The question addressed by these PBEsol calculations in VASP is at which share of Ti replaced by Zr the lattice parameter c of HfTiO (P2/m) equals 5.534 Å, within a tolerance of 0.010 Å. Only the settings 0, 25, 50, 75 and 100 % were available for the runs.

A first calculation at 25 % returns 5.393 Å.

This is too low, and a single run does not show which direction to go, so a second run is made at 0 %. It gives 5.303 Å.

According to a straight line through the previous two runs, the target lies at about 64 %. At 75 %, the setting closest to this, the calculation gives 5.541 Å.

This is within the tolerance of the target, so the search ends here.